Target: a minimum direct gap of 2.951 eV for Sr2ZrTiO6 (Amm2), within 0.020 eV. Calculations with PW91 in SIESTA search over pressure. Before these calculations, each structure was relaxed with PBEsol. Only the settings 0, 2, 4, 6 and 8 GPa are available for runs.

At 2 GPa, the result is 3.050 eV. The value exceeds the target, and the right direction is not yet clear. At 0 GPa, the result is 3.148 eV. On a straight line through the last two points, the target lies at about 4.0 GPa. A run at the nearest setting, 4 GPa, gives 2.958 eV. That meets the target of 2.951 eV within tolerance. The search stops here, after three runs.